## A target minimum direct gap among crystals that contain aluminium

Calculations with r2SCAN in VASP are run on one candidate at a time to find which of 12 crystals that contain aluminium has a minimum direct gap of 0.846 eV, within 0.100 eV. Each structure had first been relaxed with PBE.

Listed below is the mean atomic mass of each candidate, known beforehand.

| candidate | mean atomic mass (u) |
|---|---|
| LaYAl2O6 (P-3m1) | 37.78 |
| Lu2AlGaIn2N6 (Pm) | 63.36 |
| Al6GaSb7 (R3m) | 77.42 |
| Al2CS (R3m) | 24.51 |
| Al3In2As3P2 (R3m) | 59.73 |
| AlGaWO6 (P-42_1m) | 41.84 |
| AlGa3In4N8 (P-4) | 50.47 |
| GaAl3N4 (R-3m) | 25.84 |
| Al3Ga4As4P3 (R3m) | 53.75 |
| ZrAlIn2BO6 (R3m) | 41.33 |
| NbAlPb2O6 (P4/mmm) | 63.03 |
| AlCuTe2 (I-42d) | 86.43 |

Earlier results for crystals that contain aluminium show that those with a higher mean atomic mass mostly have a smaller minimum direct gap, which guides the choice.

1. A first calculation, for AlGaWO6, gives 1.784 eV.
2. Too high, so the search moves to a higher mean atomic mass and takes Al3Ga4As4P3, with 53.75 u. The result is 1.377 eV.
3. The straight line through the two latest results meets the target at a mean atomic mass near 69.29 u. The next candidate, Lu2AlGaIn2N6 (63.36 u), returns 2.001 eV.
4. Against the rule of thumb, Lu2AlGaIn2N6 lands further from the target. The mean atomic mass alone does not decide the outcome, and the search goes on. As the value is above the target, Al6GaSb7 is chosen next for its higher mean atomic mass of 77.42 u. It yields 0.930 eV.

The result is close enough to the target, and the search among crystals stops here.